### The maximum zone-centre phonon frequency without LO shift of crystals that contain nickel and a search for a target value

The task is to find which of 12 crystals that contain nickel comes to a maximum zone-centre phonon frequency without LO shift of 361.2 cm⁻¹, allowing 8.0 cm⁻¹. The candidates are calculated with PBEsol in VASP 6.6.1, one at a time.

The following table shows the mean nearest-neighbour distance of the candidates, which is known from earlier calculations.

```
candidate              mean nearest-neighbour distance (Å)
NiIrSi (half-Heusler)                                 2.38
TiNi (P4/mmm)                                         2.57
Co3Ni2Ru (Pmmm)                                       2.42
NiRuSi4 (P4/mmm)                                      2.35
NbCo2Ni (P4/mmm)                                      2.53
InNi2Ge (Heusler)                                     2.61
Li2GaNi3 (R-3m)                                       2.50
FeCoNi2 (P4mm)                                        2.44
Al2CoNi (P4/mmm)                                      2.46
TiAlCoNi (Pmmm)                                       2.48
ZrNi2Sn (Heusler)                                     2.70
ZrNiGe2 (P4/nmm)                                      2.55
```

Earlier results for crystals that contain nickel show that those with a larger mean nearest-neighbour distance mostly have a lower value of the maximum zone-centre phonon frequency without LO shift. This was used to guide the choice of candidates.

Starting with Al2CoNi, the maximum zone-centre phonon frequency without LO shift comes out as 386.0 cm⁻¹. The value is too high. The next choice is therefore Li2GaNi3, which has a larger mean nearest-neighbour distance of 2.50 Å, and its result is 367.5 cm⁻¹. This result is close enough to the target of 361.2 cm⁻¹, so the search ends with this crystal after two runs.